Tuning the band gap of BiSbS3 (single layer) by biaxial strain in its plane

For BiSbS3 (single layer), the biaxial strain in its plane is sought at which the band gap equals 1.047 eV within a tolerance of 0.004 eV. The band gap is calculated with PBEsol using VASP 6.6.1. Calculations are available only at 0, +0.8, +1.6 and +2.4 %.

A first calculation at +1.6 % yields 1.077 eV. The value lies above the target, but with only one point the direction in which to proceed is undetermined. A run at 0 % gives 1.135 eV. A linear estimate from the last two runs places the target at about +2.43 %. The run is made at +2.4 %, the nearest available setting, and gives 1.047 eV. This lies within the tolerance, and no further runs are required.